Out of 11 crystals that contain strontium we seek one whose elastic constant C13 is 47.35 GPa to within 3.00 GPa, computing the elastic constant C13 for one candidate at a time with SevenNet-0 in SevenNet.

The following values of formation energy come from earlier calculations on the candidates.

\begin{tabular}{lr}
\hline
candidate & formation energy (eV/atom) \\
\hline
Sr3HfSn2O9 (P4/mmm) & -2.62 \\
Sr2ZrIrO6 (P4/mmm) & -2.39 \\
RbSrAu10 (P6/mmm) & -0.32 \\
BaSrHfSnO6 (P4/nmm) & -2.82 \\
Cs2Sr2BrCl5 (I4/mmm) & -2.33 \\
SrNb2PbO6 (P4/mmm) & -2.39 \\
Sr2SbF (P4/mmm) & -2.04 \\
SrGeTeSe6 (P312) & -0.40 \\
Sr2HfSnO6 (P4/m) & -2.85 \\
SrMnAgAs2 (I-4m2) & -0.49 \\
SrCaTi2O6 (P4/mmm) & -3.15 \\
\hline
\end{tabular}

Earlier results for crystals that contain strontium show that those with a higher formation energy mostly have a lower elastic constant C13. This guides the choice of the next candidate.

The first run is for SrNb2PbO6 and gives 98.25 GPa. The value is too high, so the search turns to a higher formation energy: SrMnAgAs2, at -0.49 eV/atom, gives 45.30 GPa. That is within the tolerance, so this is the crystal the search was meant to find.